Here we search 10 crystals of space group P-3m1 for one with a volume per atom of 13.95 Å³, accepting a deviation of 0.60 Å³. The calculations, made one candidate at a time, use rev-vdW-DF2 in Quantum ESPRESSO. The following table lists the known mean atomic mass of each crystal.

\begin{tabular}{lr}
\hline
candidate & mean atomic mass (u) \\
\hline
Ga2TeSe & 87 \\
Ga2Cd2O5 & 49 \\
InBN2 & 38 \\
ReSeS & 99 \\
Al2TeSe & 65 \\
AlBN2 & 16 \\
GeP & 52 \\
WMoSe4 & 99 \\
TiTaTe4 & 123 \\
Bi4As2Se3 & 136 \\
\hline
\end{tabular}

Within crystals of space group P-3m1, earlier results show that the volume per atom is mostly larger when the mean atomic mass is higher. This observation guides the choice that follows. A first calculation is made for Al2TeSe. The result is 28.33 Å³. This is too high, so we next choose a crystal with a lower mean atomic mass: AlBN2, whose mean atomic mass is 16 u. It gives 12.42 Å³. Because this is too low, the next run is for InBN2, a crystal with a higher mean atomic mass (38 u). It yields 13.58 Å³. With this result we have found the crystal we were looking for, and no further candidates need to be examined.